**Finding the share of N replaced by C that gives TiN (rock salt) the wanted Debye temperature**

At what share of N replaced by C does the Debye temperature of TiN (rock salt) come to 803.8 K, within 7.0 K? This is settled by calculations with tblite 0.8.0 using GFN1-xTB. Calculations are available only at 0, 25, 50, 75 and 100 %, so the answer has to be drawn from these settings.

At 0 %, the initial calculation yields 684.3 K. A value that is too low at the very end of the range leaves only the settings on one side to be tried, and the search accordingly moved to 25 %, where the result was 735.2 K. Linear estimation from the two most recent results places the target near 59 %. The closest setting on offer is 50 %, where the result is 772.2 K. The last two results, joined by a straight line, point to a setting of about 71 %. The nearest one, 75 %, gives 799.6 K. This lies within the tolerance, and the search ended there.